## Candidates among crystals of space group C2/m for a required Debye temperature

For 16 crystals of space group C2/m, the Debye temperature is computed one by one with SevenNet-0 using SevenNet 0.13.0, until a value of 815 K within 20 K is found. Values of the mean nearest-neighbour distance are available for all candidates from earlier calculations. They are set out in the following table.

| candidate | mean nearest-neighbour distance (Å) |
|---|---|
| Sc3In2N5 | 2.2648 |
| MnFe6 | 2.4205 |
| Ti3CrN4 | 2.0887 |
| Sr2SiN2Cl2 | 2.2942 |
| ScAl3Ga2N6 | 2.0343 |
| Al2Ga2SiO8 | 1.8301 |
| Na3Ti2CoO6 | 2.1016 |
| ZrHf5N6 | 2.2542 |
| Co2NiPt3 | 2.6363 |
| Al5NiCu4 | 2.4395 |
| Ba2Cu3AgO4 | 2.0297 |
| TaNb3C2N2 | 2.1957 |
| TaZn2N3 | 2.1326 |
| Ca2LuRuO6 | 2.0745 |
| Al4SiO8 | 1.7799 |
| Y6ScInN8 | 2.3978 |

The choice is guided by earlier results for crystals of space group C2/m, in which the Debye temperature is mostly lower where the mean nearest-neighbour distance is larger.

A first calculation is made for Y6ScInN8, giving 513 K. Since the result is too low, a smaller mean nearest-neighbour distance is required. The candidate Ba2Cu3AgO4 (2.0297 Å) gives 246 K. The result for Ba2Cu3AgO4 moved away from the target, contrary to the rule of thumb, so the mean nearest-neighbour distance is evidently not the only factor. The search is continued. As the value lies below the target, Al4SiO8 is selected, having a smaller mean nearest-neighbour distance of 1.7799 Å. It gives 825 K. This is the crystal that was sought, and the search ends after three runs.